This record asks which of 9 crystals that contain lithium has a band gap of 4.78 eV, to within 0.30 eV. The band gap is calculated for one candidate at a time with PBEsol in CP2K 2026.2.

Earlier calculations give the following values of mean nearest-neighbour distance for the candidates:

<table>
<tr><th>candidate</th><th>structure</th><th>mean nearest-neighbour distance (Å)</th></tr>
<tr><td>LiZnSn2</td><td>P-3m1</td><td>2.7566</td></tr>
<tr><td>KLiTaNbO6</td><td>C2</td><td>2.0335</td></tr>
<tr><td>Li6Zn2Pt6GeSn</td><td>Fmm2</td><td>2.6075</td></tr>
<tr><td>CsLiI2</td><td>P-3m1</td><td>3.2720</td></tr>
<tr><td>LiCrS2</td><td>C2/m</td><td>2.4330</td></tr>
<tr><td>Li3Ag5O4</td><td>C2/m</td><td>1.9175</td></tr>
<tr><td>LiF</td><td>rock salt</td><td>2.0066</td></tr>
<tr><td>CaLiF3</td><td>cubic perovskite</td><td>2.0103</td></tr>
<tr><td>LiCNO</td><td>R3m</td><td>1.4433</td></tr>
</table>

For crystals that contain lithium, earlier results link a larger mean nearest-neighbour distance to a smaller band gap in most cases, so candidates were chosen with this in mind.

1. KLiTaNbO6 is calculated first and gives 3.73 eV.
2. As the result falls short of the target, the next candidate has a smaller mean nearest-neighbour distance. Li3Ag5O4 (1.9175 Å) yields 0.63 eV.
3. The result for Li3Ag5O4 moved away from the target, against the rule of thumb, so mean nearest-neighbour distance does not decide the matter on its own. The search continues. To bring the value up, a candidate with a smaller mean nearest-neighbour distance is needed. LiCNO, whose mean nearest-neighbour distance is 1.4433 Å, gives 4.68 eV.

This crystal meets the target within the tolerance, and the search finished after three runs.